A maximum gap near the Fermi level of 0.995 eV, within 0.030 eV, is the target. The 16 candidates are point defects in crystals that contain tin, and each is calculated individually with rev-vdW-DF2 in VASP 6.6.1.

For each candidate, the change in volume per atom is available from earlier calculations. The table that follows gives these values.

| candidate | crystal structure | defect | change in volume (%) |
|---|---|---|---|
| GeSnSe2 | Pmc2_1 | 12.5% Sb, −0.5% biaxial strain in the (001) plane | -0.220 |
| SnCl2 | Pnma | Au-doped, cell of 24 atoms | 0.241 |
| GeSnS2 | Pmn2_1 | Se-doped, cell of 32 atoms | 0.745 |
| GeSnO2 | P4/nmm | F-doped, cell of 32 atoms | -1.600 |
| MgSnO3 | R3m | Al-doped, +2% biaxial strain in the (0001) plane, cell of 35 atoms | -2.203 |
| Ge3SnSe3S | Pm | 8.33% Sb | -0.104 |
| SnS | Pnma | 6.25% In | -0.820 |
| Sn2PbO3 | P4/nmm | Bi-doped, cell of 24 atoms | -2.887 |
| Sn2H2S | C2/m | N-doped, cell of 30 atoms | -3.736 |
| ScSnSbTe4 | R3m | I-doped, cell of 28 atoms | 0.758 |
| SnSe2 | CdI2 type | In-doped, −1% biaxial strain in the (0001) plane, cell of 27 atoms | -0.273 |
| PtSnS4 | P3m1 | Cr-doped, cell of 24 atoms | -1.728 |
| Ge4SnTe4S | R3m | Se-doped, cell of 30 atoms | -0.979 |
| Ge2SnTe2Se | P3m1 | S-doped, cell of 24 atoms | -0.826 |
| ZrSnSe2S2 | P3m1 | 12.5% Cl | -0.276 |
| ZnSnS2 | R-3m | N-doped, cell of 32 atoms | -6.568 |

Earlier results for point defects in crystals that contain tin show that those with a larger change in volume per atom mostly have a larger maximum gap near the Fermi level. This guides the choice of candidates. Beginning with Au-doped SnCl2, the calculated maximum gap near the Fermi level is 2.010 eV. The result is above the target. The next candidate, N-doped Sn2H2S, has a smaller change in volume per atom of -3.736 % and gives 0.326 eV. Line through the last two results: change in volume per atom ≈ -2.156 %. Nearest candidate left is Al-doped MgSnO3 at -2.203 %. It gives 0.443 eV. Since the result is too low, GeSnSe2 with 12.5% Sb is chosen next for its larger change in volume per atom of -0.220 %. It yields 0.443 eV. Being below the target, this calls for a candidate with a larger change in volume per atom. Ge3SnSe3S with 8.33% Sb, at -0.104 %, gives 0.532 eV. The search closes here without a result. The rule that guided it, applied to the values obtained, calls for a change in volume per atom from -0.104 % to 0.241 %. No untried candidate lies in that range. Of the crystals computed, Ge3SnSe3S with 8.33% Sb came closest, with 0.532 eV.